### VC (rock salt): solving for the thickness of a film with (001) faces at a wanted surface energy

Target: surface energy of VC (rock salt) equal to 1.519 J/m² within 0.010 J/m², varying thickness of a film with (001) faces. Method r2SCAN, code VASP 6.6.1. Only 4.1, 10.3, 16.5 and 22.6 Å can be run, and nothing in between.

The initial calculation at 16.5 Å gives 1.347 J/m².

The value is below target. To find the direction, a second run at 4.1 Å gives 1.524 J/m².

That is within the tolerance of the target, so the search stops here after two runs.